## Which of the films that contain barium has the wanted electron affinity

I want to find, among 10 films that contain barium, one with an electron affinity of 3.13 eV within 0.08 eV. Each candidate is calculated separately with PBE0@PBE in GPAW 26.7.0. Before these calculations, I relaxed the crystal structures with PBE. Here is the band gap of each candidate as known from earlier calculations.

| candidate | crystal structure | film | band gap (eV) |
|---|---|---|---|
| BaSeS(010) | Cc | 7.4 Å | 2.731 |
| BaSb2O6(11-20) | P-31m | 10.8 Å | 4.628 |
| BaCl2(111) | fluorite | 12.8 Å | 7.340 |
| BaBrCl(100) | P4/nmm | 9.9 Å | 6.597 |
| BaMg2P2(11-20) | P-3m1 | 8.8 Å | 2.851 |
| BaHgO2(11-20) | R-3m | 4.2 Å | 4.876 |
| Ba4In2Te2S5(100) | P4/mbm | 8.5 Å | 3.658 |
| BaGa2As2(010) | P2_1/c | 20.2 Å | 1.770 |
| BaSrS2(001) | – | 12 Å, Ba at the surface | 3.919 |
| BaLaGaO4(100) | I4mm | 7.9 Å | 4.300 |

Earlier results for films that contain barium show that those with a larger band gap mostly have a smaller electron affinity. I use this to choose the next candidate.

First I calculate BaSeS(010): 2.08 eV. Since that falls short, I pick BaGa2As2(010), with the smaller band gap of 1.770 eV. Its result is 3.08 eV. This is the crystal I was looking for, found after two runs.